The question was at which share of Zn replaced by Mg the lattice parameter a of ZnS (zinc blende) reaches 5.395 Å, within 0.010 Å. We answered it with r2SCAN calculations in VASP 6.6.1. The possible settings were 0, 25, 50, 75 and 100 %, and runs were restricted to these.

The search began at 100 %. The result was 5.653 Å. After the first run at the end of the range gave too high a value, the only settings left were on one side of it. We ran 75 % next. The result was 5.587 Å. From a linear estimate through the last two runs, the target lay at about 2 %. We ran the nearest available setting, 0 %, and got 5.388 Å. This was close enough to 5.395 Å, which ended the search after three runs.